Sr2MgGe2O7 (P-42_1m): adjusting strain along [001] under uniaxial stress to reach a target volume per atom

Target: a volume per atom of 14.823 Å³ for Sr2MgGe2O7 (P-42_1m), with a tolerance of 0.005 Å³. The setting to vary is the strain along [001] under uniaxial stress, and the calculations use PBEsol in VASP. The settings available for the runs are -0.5, 0, +0.5 and +1 %, and no others.

Run one is at 0 %. It gives 14.750 Å³. The value so far is too low. Since stretching a crystal usually gives it more volume, we move to +0.5 %, which gives 14.786 Å³. The linear estimate from the last two runs puts the target near +1.01 %. We run at +1 %, the closest setting available, and get 14.820 Å³. That result is close enough to the target of 14.823 Å³, and we stop after three runs.